# Tuning the minimum direct gap of Ti2Pt2SiGe (P-4m2) by strain along [100] under uniaxial stress

Using the unnamed code with r2SCAN, the search determines the strain along [100] under uniaxial stress at which the minimum direct gap of Ti2Pt2SiGe (P-4m2) equals 0.897 eV, within a tolerance of 0.020 eV. Runs are possible only at the following settings: -3.6, -2.4, -1.2 and 0 %.

The initial run is made at 0 % and returns 1.093 eV.
With the starting setting at the edge of what is available and its result above the target, the search can only proceed in one direction. It moves to -2.4 %, where the calculation returns 0.935 eV.
The last step moved the value in the right direction but not far enough, so the next run goes further, to -3.6 %, and gives 0.849 eV.
The settings -3.6 % and -2.4 % are neighbours among those available, and the target of 0.897 eV lies between their results, yet neither result falls within the tolerance. The closest is -2.4 %, with 0.935 eV. A straight line between the two results reaches the target at about -2.9 %.